Question: which share of La replaced by Y gives LaCuO2 (R-3m) a volume per atom of 15.1 Å³, to within 0.1 Å³? Runs with VASP 6.6.1 at the PBEsol level settle it. We can run at 0, 33.3, 66.7 and 100 % and at no other setting.

The first run, at 0 %, gives 17.7 Å³. Since the first run was already at an end of the range and came out too high, all remaining settings lie on one side. 66.7 % is next and gives 15.9 Å³. A linear estimate from the last two runs puts the target at about 96 %, so we run the closest setting, 100 %, and get 15.1 Å³. That is within tolerance, so no further run is needed. The search took three runs.